We now use Quantum ESPRESSO 7.5 and r2SCAN to find out at what biaxial strain in the (0001) plane the minimum direct gap of MgMoN2 (P6_3/mmc) comes to 1.72 eV, allowing a tolerance of 0.01 eV. These calculations start from crystal structures that had been relaxed with another method, namely PBEsol. Runs are possible at -1.5, 0, +1.5 and +3 %, and at no other settings in between or beyond these.

A first run at 0 % returns 1.82 eV. This is above the target. To see which way to move, we need a second run, so we try -1.5 % and get 1.94 eV. A linear estimate from the last two runs points to about +1.3 %. The nearest setting we can use is +1.5 %, and it gives 1.72 eV. This lies within the tolerance, so the search is finished after three runs.